Thickness of a film with (001) faces as a means of setting the mean nearest-neighbour distance of HfC (rock salt)

The question taken up next concerns HfC (rock salt): which thickness of a film with (001) faces gives it a mean nearest-neighbour distance of 2.2737 Å, to within 0.0010 Å? It is settled by calculations with PBE in VASP 6.6.1. Calculations are available at 4.7, 7, 9.3 and 11.6 Å and at no other settings.

Starting at 4.7 Å gives a value of 2.2083 Å.

Since the first run sat at a limit of the range and undershot, the remaining candidates all lie on one side. Of these, 9.3 Å comes next, with a result of 2.2732 Å.

Here the result agrees with the target of 2.2737 Å to within the tolerance, and the search closes after two runs.